Among 14 crystals that contain zinc, we look for one with a bulk modulus of 89.13 GPa within 5.00 GPa, calculating the bulk modulus with SevenNet-0 in SevenNet for one candidate at a time. Earlier calculations give the formation energy of each candidate, as the following table lists.

| candidate | structure | formation energy (eV/atom) |
|---|---|---|
| ZnCdGeSnO6 | R3 | −1.5112 |
| Zn11Cd | Pmm2 | 0.0227 |
| Mg2Zn2SiGeO8 | Imm2 | −2.1618 |
| TiZn2Co | P4/mmm | −0.1577 |
| ZnBe2Cd2Te5 | R3m | −0.3872 |
| Zn2TeSe | P3m1 | −0.5829 |
| Zn2AlGa3O8 | R-3m | −2.0155 |
| MgZn5Te6 | R3 | −0.5588 |
| MgZnGaAgS4 | I-4 | −0.8045 |
| MgZnAl3GaO8 | R3m | −2.6237 |
| Zn2CdHgS4 | P3m1 | −0.5640 |
| Zn2Hg2Te3Se | Pmm2 | −0.3527 |
| ZnCu2PbS4 | I-42m | −0.3637 |
| MgZn4CdO6 | R3 | −1.5864 |

For crystals that contain zinc, earlier results link a higher formation energy to a mostly lower bulk modulus, and the search relies on this link.

Our first calculation, for Zn2AlGa3O8, gives a bulk modulus of 169.20 GPa. This is too high, so we turn to a crystal with a higher formation energy: MgZnGaAgS4, with −0.8045 eV/atom, which gives 58.51 GPa. Since the result is too low, the next candidate has a lower formation energy. We choose ZnCdGeSnO6 (−1.5112 eV/atom) and obtain 88.97 GPa. This crystal is the one the search looks for, so it ends here.